# Band gap across crystals of space group Fm-3m

Question: which of 8 crystals of space group Fm-3m has a band gap of 2.44 eV, within 0.20 eV? We calculate the band gap one candidate at a time, using PBE in GPAW 26.7.0. Structure relaxation was done separately, with LDA.

The mean atomic mass is already known for every candidate. It is listed below.

\begin{tabular}{lr}
\hline
candidate & mean atomic mass (u) \\
\hline
Ba2SbAsS6 & 66.37 \\
Li6CdCl8 & 29.18 \\
Ba2TaBiO6 & 76.06 \\
CaLi6Cl8 & 24.35 \\
Sr2ZrTiO6 & 41.03 \\
K2SiF6 & 24.47 \\
Li6ZnCl8 & 26.04 \\
Zn6WO8 & 46.94 \\
\hline
\end{tabular}

Among crystals of space group Fm-3m, a higher mean atomic mass mostly goes with a smaller band gap. This comes from earlier results. It helps us pick the next candidate.

1. For Zn6WO8, the first candidate, we get 0.00 eV.
2. Too low. We move to a lower mean atomic mass and try Li6CdCl8 (29.18 u). The result is 4.29 eV.
3. A straight line through the last two points hits the target near a mean atomic mass of 36.84 u. The best remaining match is Sr2ZrTiO6, at 41.03 u. Its result is 2.57 eV.

This crystal matches the target within the tolerance. The search is done.